Pressure needed for a given volume per atom in TaRuPb2O6 (P4/mmm)

This search varies the pressure for TaRuPb2O6 (P4/mmm). The target is a volume per atom of 11.9 Å³, give or take 0.1 Å³. The calculations use PBEsol in Quantum ESPRESSO 7.5. Calculations can be done for 0, 5, 10 and 15 GPa and for no other setting.

A run at 0 GPa comes first. It gives 12.7 Å³. The value so far is too high. We know that pressure lowers the volume per atom. This points to 10 GPa as the next setting. It gives 12.2 Å³. Drawing a straight line through the last two results gives about 16.0 GPa. The nearest setting we can use is 15 GPa. There the value is 11.9 Å³. The tolerance is met, so the search ends. It took three runs in total.